For 15 crystals of space group Cm that contain phosphorus, a band gap of 0.91 eV is sought, within 0.06 eV. One candidate at a time is calculated, using PBEsol in ABINIT 10.8.3.

The mean atomic mass of each candidate is available beforehand. It is shown here.

| candidate | mean atomic mass (u) |
|---|---|
| AlGa2P3 | 43.2 |
| B3AsP2 | 28.2 |
| Ga2AsP | 61.3 |
| GaInSbP | 84.3 |
| Ga3InP4 | 56.0 |
| GaIn4Sb3P2 | 95.6 |
| In4AsP3 | 78.4 |
| Al4GaAsP4 | 37.6 |
| Al4Ga3As5P2 | 53.8 |
| Ga3AsP2 | 57.7 |
| In6AsP5 | 76.6 |
| In3AsP2 | 80.2 |
| Ga5SbAs2P4 | 62.0 |
| Al3AsP2 | 36.3 |
| GaB4P5 | 26.8 |

Earlier results for crystals of space group Cm that contain phosphorus show that those with a higher mean atomic mass mostly have a smaller band gap. This is used to guide the choice.

A first calculation is made for Ga3AsP2. It gives 1.01 eV. The value is too high. The next candidate, Ga2AsP, has a higher mean atomic mass (61.3 u). For it, 0.94 eV is obtained. This crystal is accordingly the one looked for, and no further crystals are examined.